The search seeks, among 11 crystals of two elements, one with a density of 5.722 g/cm³ to within 0.400 g/cm³, calculating each candidate in turn with PBE in VASP 6.6.1. Known values of mean atomic mass for the candidates are as follows.

```
candidate           mean atomic mass (u)
BeH2 (I-43m)                        3.68
V2F (cubic Laves)                  40.29
PtS (P4_2/mmc)                    113.57
Ti5W (P4/mmm)                      70.53
Ta3N (P4/mmm)                     139.21
KI3 (P6_3/mmc)                    104.95
Ta5N (P4/mmm)                     153.13
Zn3Se (Im-3m)                      68.78
AgAu (rock salt)                  152.42
HfB10 (P4/mmm)                     26.05
BaBr (zinc blende)                108.62
```

Candidates are selected according to a trend among crystals of two elements: earlier results show that a higher mean atomic mass mostly goes with a higher density.

The first calculation, of PtS, yields 9.915 g/cm³. To lower the result, Zn3Se, with a lower mean atomic mass of 68.78 u, is calculated next: 5.708 g/cm³. This meets the target of 5.722 g/cm³ within the tolerance, so the crystal is the one looked for.